## Screening of crystals that contain gallium for a given minimum direct gap

The goal is a crystal with a minimum direct gap of 1.2 eV, within 0.1 eV. The candidates are 16 crystals that contain gallium. We compute them one after another with RPBE in VASP 6.6.1. All structures had been relaxed with PBE before these calculations. The following table gives the known mean atomic mass for all candidates.

| candidate | structure | mean atomic mass (u) |
|---|---|---|
| Ga2InN3 | I4/mmm | 49.4 |
| AlGaIn2O6 | R3 | 42.2 |
| AlGaIn2S6 | R3 | 51.9 |
| AlGa2As3 | Imm2 | 65.2 |
| Al2Ga6P7N | Pm | 43.9 |
| GaAlSb2 | R3m | 85.1 |
| GaInS3 | R3c | 56.1 |
| Al2Ga3As5 | Imm2 | 63.8 |
| AlGaInAs3 | Imm2 | 72.7 |
| GaIn3O6 | R3 | 51.0 |
| YAl6GaO12 | P1 | 25.6 |
| AlGa2N3 | P3m1 | 34.7 |
| AlGaS3 | R3c | 38.6 |
| YSc3GaN5 | R3m | 36.4 |
| ScGaO3 | R3c | 32.5 |
| GaAlSb2 | Cm | 85.1 |

In earlier results for crystals that contain gallium, a higher mean atomic mass usually accompanies a smaller minimum direct gap. Candidates are chosen with this in mind. AlGaIn2S6 is calculated first. The result is 0.9 eV. The result is too low. We therefore pick a crystal with a lower mean atomic mass: Ga2InN3, at 49.4 u. It gives 1.2 eV. This crystal is therefore the one sought, and the search ends.